# Setting the electron affinity of AgBiCl4 (single layer) by means of the strain along a shortest lattice vector under uniaxial stress

The question here is at which strain along a shortest lattice vector under uniaxial stress the electron affinity of AgBiCl4 (single layer) reaches 4.624 eV, within 0.020 eV. I answered it with PBEsol calculations in Quantum ESPRESSO. I could run the calculations only at the following settings: 0, +1, +2 and +4 %.

I began at +1 %, which gave 4.674 eV.

The value was too high. Since one run alone does not indicate the direction, a second run followed at 0 %, giving 4.597 eV. The search ended without a match. The target of 4.624 eV falls between the results for the neighbouring settings 0 % and +1 %, but both lie outside the tolerance. I report 0 % as the closest, at 4.597 eV, and linear interpolation places the target near +0.4 %.